**Band gap of Zr2SiPbO8 (I-4m2) as a function of strain along [001] under uniaxial stress**

At what strain along [001] under uniaxial stress does Zr2SiPbO8 (I-4m2) have a band gap of 2.06 eV, within 0.01 eV? Calculations with PBEsol in VASP 6.6.1 answer this. Of all possible settings, only 0, +0.8, +1.6 and +2.4 % are covered by calculations.

At 0 %, the starting point, the result is 2.13 eV.

Too high a value at the very first setting, which lies at one end of the range, leaves settings on one side only. Of these, +0.8 % is tried next and gives 2.06 eV. That result meets the target of 2.06 eV within the tolerance, so no further runs are needed.